The thickness of a film with (001) faces at which the density of states near the Fermi level of ZrHf2C3 (Immm) reaches 0.240 states/eV per atom, within 0.007 states/eV per atom, is determined from calculations with r2SCAN in VASP. Structural relaxation was carried out with LDA before the calculations reported here. Runs are possible at 4.9, 9.8, 14.6 and 19.5 Å only, and no other settings were considered.

The search is started at 14.6 Å, which yields 0.260 states/eV per atom. As the value is too high and one run gives no indication of the direction to take, the calculation is repeated at 4.9 Å, yielding 0.435 states/eV per atom.

As the previous change increased the deviation from the target, the next run is carried out at 19.5 Å on the opposite side and gives 0.242 states/eV per atom. Since the deviation from 0.240 states/eV per atom is within the tolerance, this setting was accepted and the search was terminated after three runs.

The runs are summarized below in chronological order.

```json
[
  {"thickness (Å)": 14.6, "DOS within 0.2 eV of the Fermi level (states/eV per atom)": 0.260},
  {"thickness (Å)": 4.9, "DOS within 0.2 eV of the Fermi level (states/eV per atom)": 0.435},
  {"thickness (Å)": 19.5, "DOS within 0.2 eV of the Fermi level (states/eV per atom)": 0.242}
]
```